Using PBEsol in VASP, we calculate the surface energy of 12 films with (10-10) faces one after the other until one reaches 2.9 J/m² within 0.1 J/m². The starting point is the mean nearest-neighbour distance of each candidate, which earlier calculations supply as follows.

```
candidate	crystal structure	film	mean nearest-neighbour distance (Å)
HfNb2CN2(10-10)	P-3m1	8.2 Å	2.0844
IrRu(10-10)	P-3m1	4.7 Å	2.5943
LuSc2N3(10-10)	P-3m1	5.6 Å	2.0118
CuAuSn2(10-10)	P-3m1	14.7 Å	2.6379
MgZnCdTe3(10-10)	P6_3mc	11.6 Å	2.6878
FeNi(10-10)	R-3m	3.6 Å	2.3789
CoPd(10-10)	R-3m	4.6 Å	2.4146
Al2CuIr(10-10)	P6_3mc	7.2 Å	2.4672
AlIn5N6(10-10)	P31m	5.2 Å	2.0129
HfC(10-10)	P6_3mc	9.8 Å	2.1285
ZrHfN2(10-10)	R-3m	5.5 Å	2.0643
Ta2NbC3(10-10)	P-3m1	5.4 Å	2.0395
```

The choice of the next candidate follows a trend seen in earlier results for films with (10-10) faces: a larger mean nearest-neighbour distance mostly comes with a lower surface energy.

1. We begin with Ta2NbC3(10-10), which gives 3.6 J/m².
2. The value lies above the target. We therefore choose HfC(10-10), with a larger mean nearest-neighbour distance of 2.1285 Å, and obtain 2.2 J/m².
3. The last two results, joined by a straight line, point to a mean nearest-neighbour distance of about 2.0840 Å. Of the candidates left, HfNb2CN2(10-10) (2.0844 Å) comes closest, and its calculation returns 2.7 J/m².
4. From a linear estimate through the last two points, the target requires a mean nearest-neighbour distance near 2.0668 Å. The nearest remaining candidate is ZrHfN2(10-10), at 2.0643 Å, which gives 2.9 J/m².

Here the result agrees with the target of 2.9 J/m², which identifies this crystal as the one sought.